### The biaxial strain in the (001) plane at which Ba3ZrSn2O9 (P4/mmm) reaches a set band gap

At which biaxial strain in the (001) plane does the band gap of Ba3ZrSn2O9 (P4/mmm) come to 1.105 eV, within 0.020 eV? The search answers this with PBE calculations in VASP. Calculations are available only at -1.2, 0, +1.2 and +2.4 %.

The search starts at 0 %. The result is 1.236 eV.
This value is too high. One run does not show which way to go. A second run is therefore made at -1.2 %. It gives 1.361 eV.
The last two runs define a straight line. It meets the target at about +1.3 %. The next run is at +1.2 %, the nearest available setting, and gives 1.112 eV.
The target of 1.105 eV is reached within the tolerance. The search ends after three runs.